Which biaxial strain in the (0001) plane gives MgAl2SiO6 (P-3m1) the required volume per atom

The task is to find the biaxial strain in the (0001) plane at which the volume per atom of MgAl2SiO6 (P-3m1) reaches 10.49 Å³, within 0.04 Å³. PBE+D3(BJ) calculations in ABINIT provide the answer. The available runs cover -3, -1.5, 0, +1.5 and +3 % and no settings in between.

The first run, at −1.5 %, gives 9.96 Å³. The current result is too low, and stretching a crystal usually gives it more volume. The search therefore tries 0 % next and obtains 10.16 Å³.

The straight line through the two latest runs hits the target at about +2.5 %. We take +3 %, the nearest setting, and obtain 10.51 Å³. This lies within the tolerance around the target of 10.49 Å³, so the search stops after three runs.